The question is which biaxial strain in the (0001) plane brings the density of Si2Ge7Sn (R3m) to 4.684 g/cm³, within 0.010 g/cm³. It is answered by PET-MAD-S 1.6 calculations carried out with UPET. Runs are available at -2, -1, 0, +1 and +2 % and at no intermediate or further settings.

The run at 0 % is the first and gives 4.830 g/cm³. So far the result is too high. From physics, stretching a crystal usually lowers its density. Accordingly, +1 % was run next, and it gave 4.759 g/cm³. The straight line through the two most recent results crosses the target at about +2.1 %. At +2 %, the nearest setting available, the result is 4.689 g/cm³. The result is within the tolerance, which ends the search. In total, three runs were needed.

For reference, the runs described above are collected in the table below in the order in which they were made.

\begin{tabular}{lr}
\hline
strain (\%) & density (g/cm³) \\
\hline
0 & 4.830 \\
1 & 4.759 \\
2 & 4.689 \\
\hline
\end{tabular}